Among 10 crystals that contain selenium, one with a volume per atom of 29.6 Å³ is sought. The tolerance is 0.3 Å³. Candidates are calculated one after another with PBE+D3 in GPAW 26.7.0.

The table below lists the known mean atomic mass of each candidate.

| candidate | structure | mean atomic mass (u) |
|---|---|---|
| Zn3CdTe2Se2 | Cmm2 | 90 |
| InSe | P-6m2 | 97 |
| Pb2TeSe | P-4m2 | 155 |
| GeSeS | P3m1 | 61 |
| CdSe | wurtzite | 96 |
| InSe | P6_3/mmc | 97 |
| In2SeS | P-3m1 | 85 |
| Al4Se3S | P3m1 | 47 |
| Cd2TeSe | P-4m2 | 108 |
| GaInSeS | P3m1 | 74 |

Within crystals that contain selenium, the volume per atom is mostly larger where the mean atomic mass is higher. This rule from earlier results directs the search. A first calculation for Cd2TeSe yields a volume per atom of 31.3 Å³. The value is above the target. The next candidate should have a lower mean atomic mass. InSe (P-6m2) has 97 u, and it gives 29.8 Å³. The target of 29.6 Å³ is reached within the tolerance. This crystal is the answer, found after two runs.